## Searching crystals that contain indium for a wanted volume per atom

Which crystal should we pick? The candidates are 15 crystals that contain indium. The goal is a volume per atom of 30.232 Å³, within 0.700 Å³. We compute the volume per atom of each candidate separately, with PBEsol in SIESTA. The table below lists the mean atomic mass of each candidate. These values are already known.

```
candidate     structure  mean atomic mass (u)
InTl2Bi3          P-3m1                   192
In3SbP2           I-4m2                    88
In2Rh            P4/mmm                   111
In2AsN            P-4m2                    80
InHgSnO4         Pmc2_1                    71
In3SbP2            C222                    88
Y2ScInN4           P2/m                    49
NbInC2           P6_3mc                    58
InNi2Cu          I4/mmm                    74
GaInTe2            R-3m                   110
Nb4Zn3In6Si3       Pmm2                    84
In2HgS4          spinel                    80
InCd2N             R-3m                    88
YScIn2N4          I-4m2                    52
La3InB            Pm-3m                   108
```

Among crystals that contain indium, a higher mean atomic mass mostly goes with a larger volume per atom. This guides our choice.

1. Candidate one is InHgSnO4, with a result of 13.853 Å³.
2. With the result below the target, the search moved to InTl2Bi3, whose mean atomic mass is higher at 192 u, and obtained 30.062 Å³.

This crystal meets the target, 30.232 Å³, and we stop after two runs.